The biaxial strain in the (100) plane at which the minimum direct gap of CsAuI3 (I4/mmm) reaches 0.79 eV, within 0.01 eV, is sought. It is determined by calculations with LDA in GPAW. The calculations were performed on structures previously relaxed at the PBE level. No settings other than -2.4, -1.2, 0, +1.2 and +2.4 % are available for runs.

The initial run is carried out at 0 % and gives 0.77 eV.

As the result is too low and a single run does not indicate the direction, a second calculation is performed at +1.2 %, yielding 0.79 eV. The tolerance is met, and no further runs are needed. In all, two runs were made.